**Finding a set ionisation energy among films that contain zirconium**

Aim: find which of 10 films that contain zirconium has an ionisation energy of 4.74 eV, within 0.10 eV. The ionisation energy is calculated with PBEsol in SIESTA, one candidate at a time. Before these calculations, the structures had been relaxed with PBE. Known values of band gap from earlier calculations are given in the table for each candidate.

| candidate | crystal structure | film | band gap (eV) |
|---|---|---|---|
| Li2ZrO3(010) | C2/c | 4.5 Å | 1.68 |
| MgZrO3(11-20) | R3c | 10.7 Å | 3.75 |
| ZrSiC2(11-20) | R3m | 6.6 Å | 0.68 |
| MgZrN2(11-20) | R-3m | 6.4 Å | 1.66 |
| ZrTiS4(010) | P2_1/m | 3.7 Å | 1.36 |
| ZrTiO4(010) | P2_12_12 | 5.1 Å | 2.87 |
| ZrO2(100) | Pca2_1 | 5.3 Å | 3.65 |
| ZrHfO4(100) | Pmmn | 5.4 Å | 2.60 |
| Sr2ZrTiO6(100) | I4/m | 11.4 Å | 2.88 |
| ZrGeO4(100) | I-4m2 | 3.9 Å | 3.02 |

For films that contain zirconium, earlier results link band gap and ionisation energy. A larger band gap mostly comes with a higher ionisation energy. The choice below follows this. MgZrN2(11-20) is calculated first. The ionisation energy is 3.75 eV. Below the target. Next candidate: ZrTiO4(010), with a larger band gap of 2.87 eV. Result: 6.59 eV. The last result is too high, so the search moves to a smaller band gap. Li2ZrO3(010) (1.68 eV) gives 4.61 eV. The last result is too low, so the search moves to a larger band gap. ZrHfO4(100) (2.60 eV) gives 4.72 eV. This crystal meets the target. The search is complete.